Finding the biaxial strain in the (001) plane that gives CuO (P4_2/mmc) a chosen Fermi velocity

Which biaxial strain in the (001) plane gives CuO (P4_2/mmc) a Fermi velocity of 3.05 ×10⁵ m/s? A deviation of up to 0.01 ×10⁵ m/s is accepted. The Fermi velocity is calculated with PBE in FLEUR. The available settings are -1.5, 0, +1.5 and +3 %. No others can be computed.

At 0 %, the result is 2.98 ×10⁵ m/s. The value is too low, and one point gives no direction. A second run at +3 % gives 3.05 ×10⁵ m/s. Close enough to the target of 3.05 ×10⁵ m/s. The search ends after two runs.